# Screening crystals that contain zirconium for a target Debye temperature

This entry searches 10 crystals that contain zirconium for one with a Debye temperature of 298.8 K, within 7.0 K. Each candidate is calculated in turn with MACE-MPA-0 in MACE. To guide the choice, the mean atomic mass is known for all candidates:

\begin{tabular}{lr}
\hline
candidate & mean atomic mass (u) \\
\hline
ZrHf2Si2GeN8 (C2) & 49.22 \\
Zr2Si3GeN8 (Pm) & 32.24 \\
ZrHfGe2O8 (I-4m2) & 45.25 \\
ZrHfNb2O8 (C222) & 48.63 \\
Zr2HfSiO8 (Cmm2) & 43.08 \\
Zr3Sn2Pb5O15 (R3m) & 71.48 \\
Ba3ZrRu2O9 (P4/mmm) & 56.62 \\
ZrHf3Si2C2 (Pm) & 88.36 \\
ZrHf4N5 (I4/m) & 87.52 \\
Zr2HfNb2N5 (R3m) & 61.68 \\
\hline
\end{tabular}

Earlier results for crystals that contain zirconium show that those with a higher mean atomic mass mostly have a lower Debye temperature, which helps guide the choice. The search starts with Zr2Si3GeN8, which gives 514.1 K. That is too high, so the next candidate has a higher mean atomic mass: Zr3Sn2Pb5O15, with 71.48 u. It gives 299.8 K. The result falls within the tolerance, so this crystal is the answer and no more candidates need checking.